Which of 13 crystals that contain aluminium has a Young's modulus of 215 GPa (tolerance 9 GPa)? Candidates are evaluated sequentially with PET-MAD-S 1.6 in UPET. Previously calculated formation energies for all candidates are as follows.

| candidate | structure | formation energy (eV/atom) |
|---|---|---|
| Al2Ga3Sb3N2 | Imm2 | -0.15 |
| Y2Sc4AlGaN8 | P1 | -1.72 |
| Al2InB3N6 | P31m | -0.72 |
| Al2GaIn2N5 | R3m | -0.73 |
| Lu4AlGaIn4N10 | Pm | -0.93 |
| GaAlN2 | R3m | -1.15 |
| LaAlGaSb3 | P3m1 | -0.34 |
| Li2Al3Ag3 | Pmmm | -0.15 |
| AlGa3In2Sb6 | Cm | -0.21 |
| AlIn5As4P2 | Pm | -0.41 |
| ScAlIn4As2N4 | P3m1 | -0.34 |
| Hf4AlN3 | P6_3/mmc | -1.54 |
| Al7Sb6As | R3m | -0.29 |

The selection is guided by earlier results for crystals that contain aluminium: in these, the Young's modulus mostly falls as the formation energy rises. Initial candidate: LaAlGaSb3, with 48 GPa. The last value lies below the target. Moving to a lower formation energy, GaAlN2 (-1.15 eV/atom) is calculated, and 303 GPa is obtained. The last two points, taken as linear, give a formation energy of about -0.87 eV/atom for the target. The nearest remaining candidate, Lu4AlGaIn4N10 with -0.93 eV/atom, gives 247 GPa. Linear estimate: formation energy of about -0.80 eV/atom. Among the remaining candidates, Al2GaIn2N5 (-0.73 eV/atom) is nearest and yields 216 GPa. This crystal is therefore identified as the one sought, and no further candidates are examined.